**The density across crystals of space group R-3m that contain tungsten and the choice of a candidate**

Which of 12 crystals of space group R-3m that contain tungsten has a density of 7.530 g/cm³, to within 0.400 g/cm³? To answer this, the density is calculated candidate by candidate with MACE-MPA-0, using MACE 0.3.16. The table below gives the known mean atomic mass of all candidates.

| candidate | mean atomic mass (u) |
|---|---|
| W4Mo | 166.26 |
| Ti4WC5 | 43.54 |
| Ta3W2C5 | 97.06 |
| Hf4WC5 | 95.79 |
| Zr2W3N5 | 80.40 |
| ZrWN2 | 75.77 |
| TiAl3Co3W | 61.18 |
| W3Mo | 161.87 |
| Ta5W3C8 | 97.02 |
| CuW | 123.69 |
| TiWN2 | 64.93 |
| ReW4 | 184.31 |

Among crystals of space group R-3m that contain tungsten, a higher mean atomic mass has in earlier results mostly gone together with a higher density. The search uses this to decide which candidate to try.

1. The search starts with TiWN2, whose density is calculated to be 10.933 g/cm³.
2. To bring the value down toward the target, a crystal with a lower mean atomic mass is chosen next: Ti4WC5, at 43.54 u, which gives 7.093 g/cm³.
3. By a straight line through the last two results, the target lies near a mean atomic mass of 45.97 u. TiAl3Co3W comes closest among the rest (61.18 u) and gives 7.717 g/cm³.

With this value inside the tolerance, the crystal sought has been found, and the search ends after three runs.